Which of 11 crystals of two elements has a volume per atom of 8.26 Å³, within 0.80 Å³? We calculate the volume per atom one candidate at a time with AM05 in VASP.

For guidance, the mean atomic mass of each candidate is listed:

```
candidate           mean atomic mass (u)
CO2 (I-42d)                         14.7
BAs (CsCl type)                     42.9
SrBi3 (Cu3Au type)                 178.6
BaO2 (I4/mmm)                       56.4
BeTe (zinc blende)                  68.3
CuPd (CsCl type)                    85.0
CdS (wurtzite)                      72.2
TiPt (CsCl type)                   121.5
MgTe (wurtzite)                     76.0
InBi (P4/nmm)                      161.9
PbSe (rock salt)                   143.1
```

Among crystals of two elements, a higher mean atomic mass has mostly gone with a larger volume per atom in earlier results, and this guides the search. We start with BeTe, whose volume per atom comes out as 22.23 Å³. To lower the result, the next candidate has a lower mean atomic mass: CO2 at 14.7 u, yielding 7.71 Å³. This is the crystal sought, found after two runs.